Setting the density of CdF2 (fluorite) by biaxial strain in the (001) plane

Objective: find the biaxial strain in the (001) plane at which the density of CdF2 (fluorite) reaches 6.21 g/cm³, within 0.01 g/cm³. Method: PBE calculations in SIESTA 5.4.2. The set of permitted settings is -3.6, -2.4, -1.2 and 0 %. Runs outside this set are not possible.

The first run, at 0 %, gives 6.03 g/cm³. The current value is too low. Since stretching a crystal usually lowers its density, the next run uses −1.2 %. It gives 6.12 g/cm³. The last two runs, joined by a straight line, give an estimate of about −2.4 %. The next run is at −2.4 %, the nearest setting available, and gives 6.22 g/cm³. The target of 6.21 g/cm³ is met within tolerance, and the search stops here.